The question is which of 8 crystals that contain tantalum has a formation energy of −0.693 eV/atom, within 0.100 eV/atom. The formation energy is calculated with LDA in SIESTA, one candidate at a time.

The mean nearest-neighbour distance of each candidate is known from earlier calculations. The values are listed below.

```
candidate,structure,mean nearest-neighbour distance (Å)
Ta3Al4Ni2,C222,2.5227
HfTa3CN3,Pm-3m,2.1985
TaWO3,Cm,2.0359
Ta4NbWC2N4,Imm2,2.0621
Ta2WMo,Heusler,2.7545
ZrTaNbN3,C2/c,2.1650
KNaTaNbO6,Pmmm,2.1280
Ba3Ta2SnO9,P-3m1,2.1599
```

Guide for the search: earlier results for crystals that contain tantalum. In these, the formation energy is mostly higher where the mean nearest-neighbour distance is larger.

The first calculation is for ZrTaNbN3. The result is −1.870 eV/atom. The result falls short. The search moves to a larger mean nearest-neighbour distance. The candidate is Ta3Al4Ni2, at 2.5227 Å. The result is −0.032 eV/atom. The last result is too high. A crystal with a smaller mean nearest-neighbour distance is next. This is HfTa3CN3, with a mean nearest-neighbour distance of 2.1985 Å. It gives −1.557 eV/atom. Outcome: no crystal found. Range expected for the mean nearest-neighbour distance: 2.1985 Å to 2.5227 Å. This range follows from the results so far and the search rule. No untried candidate lies within it. Closest result: −0.032 eV/atom, obtained for Ta3Al4Ni2. Runs made in total: three runs.